We look for the biaxial strain in the (001) plane at which the density of SiO2 (rutile) equals 4.68 g/cm³, allowing a tolerance of 0.01 g/cm³. The answer comes from calculations with non-SCC DFTB in DFTB+. Keep in mind that runs exist only for -3, -2, -1 and 0 %, so the answer must be one of these settings.

We begin at −1 %, where the calculation gives 4.53 g/cm³. The value so far is too low. Since stretching a crystal usually lowers its density, the next setting to try is −2 %, which gives 4.61 g/cm³.

The last two results, joined by a straight line, reach the target at about −2.9 %. Taking the nearest available setting, −3 %, gives 4.69 g/cm³. This is within the tolerance, so the search ends here.